I want to find, among 13 crystals with the Heusler structure, one with a maximum zone-centre phonon frequency without LO shift of 245 cm⁻¹, within 10 cm⁻¹. I compute the candidates one after another with PBEsol in VASP. For each candidate the volume per atom is available from earlier calculations and is listed here.

| candidate | volume per atom (Å³) |
|---|---|
| LuInPd2 | 18.123 |
| InNi2Ge | 13.765 |
| Co2ReSi | 11.683 |
| LiZn2Ir | 13.229 |
| LiAl2Pt | 13.751 |
| CoNi2Si | 10.480 |
| ScZn2Ni | 14.156 |
| MnAlCu2 | 12.487 |
| PaInRu2 | 17.995 |
| CdAg2Sn | 19.724 |
| MgIr2Si | 13.324 |
| CsK2Sb | 39.119 |
| MgCu2Ge | 13.984 |

Guide for the search: among crystals with the Heusler structure, earlier results show that a larger volume per atom mostly comes with a lower maximum zone-centre phonon frequency without LO shift.

My first calculation is for MnAlCu2. It gives 291 cm⁻¹. The last value is too high. I continue with ScZn2Ni, whose volume per atom of 14.156 Å³ is larger, and get 288 cm⁻¹. The value is above the target. I move to PaInRu2, whose volume per atom is larger (17.995 Å³), and obtain 163 cm⁻¹. After three runs I end the search here. By the results so far and the rule I followed, the volume per atom of the wanted crystal should lie between 14.156 Å³ and 17.995 Å³. None of the remaining candidates has a value in that range. The nearest I came was 288 cm⁻¹, for ScZn2Ni.